We look for a crystal with a Young's modulus of 72.90 GPa, allowing 1.00 GPa, among 10 crystals of space group P6_3mc. One candidate at a time is calculated with Stillinger-Weber in LAMMPS. For each candidate, the volume per atom is already known from previous calculations:

```
candidate,volume per atom (Å³)
ZnHgS2,22.315
ZnS,19.741
CdHgS2,24.984
Cd4HgSe5,27.773
Zn2HgTe3,30.041
ZnSe,22.774
Hg2SeS,26.575
Hg3TeSe2,29.919
HgS,25.127
CdS,24.828
```

Within crystals of space group P6_3mc, the Young's modulus has mostly been lower where the volume per atom is larger, according to earlier results. This rule, limited to crystals of space group P6_3mc, steers the choice of candidates.

1. For ZnHgS2, the first candidate, the calculated Young's modulus is 76.14 GPa.
2. Since the result lies above the target, we turn to a crystal with a larger volume per atom. This is CdS, at 24.828 Å³, and it gives 101.89 GPa.
3. Contrary to the rule of thumb, CdS takes the value further from the target. Clearly the volume per atom is not the only factor, and we go on. Since the result lies above the target, we turn to a crystal with a larger volume per atom. This is Zn2HgTe3, at 30.041 Å³, and it gives 48.48 GPa.
4. Joining the last two results by a straight line, the target falls at a volume per atom of roughly 27.658 Å³. Among those left, Cd4HgSe5 with 27.773 Å³ is nearest, and its result is 72.32 GPa.

That is within the tolerance of the target, and this crystal is the one we wanted.